Target: a density of 7.92 g/cm³, within 0.20 g/cm³. The candidates are 13 crystals of space group P-3m1. Their density is calculated one by one with r2SCAN in GPAW 26.7.0. Known values of the mean atomic mass for the candidates are these.

```
candidate  mean atomic mass (u)
NbMoN2                       54
LaLuSc2O6                    50
Al3Ni2                       40
Al3Co                        35
Hf5NbN6                      89
ZrNb2N3                      53
NaCu4Se4                     66
SrZn2Sb2                     92
CaGa2H2                      36
Cd3Te2Se                    112
Al2PN                        25
Ge3Te2Se                     92
Pb3Se2S                     135
```

Earlier results for crystals of space group P-3m1 show a trend. Those with a higher mean atomic mass mostly have a higher density. This guides the choice. The rule applies only to crystals of space group P-3m1. Hf5NbN6 is calculated first. Its density is 12.89 g/cm³. Too high. The next pick is Al2PN, whose mean atomic mass is lower, at 25 u. The result is 3.51 g/cm³. Drawn straight through the last two results, the line meets the target near 55 u in mean atomic mass. NbMoN2 comes nearest of the rest, at 54 u. The value is 8.69 g/cm³. Linear estimate: the target lies at a mean atomic mass of about 50 u. Among those left, LaLuSc2O6 is closest, with 50 u. It gives 5.89 g/cm³. The result is below the target. So a crystal with a higher mean atomic mass comes next: ZrNb2N3, at 53 u. It yields 7.96 g/cm³. This is the crystal sought. The search is complete.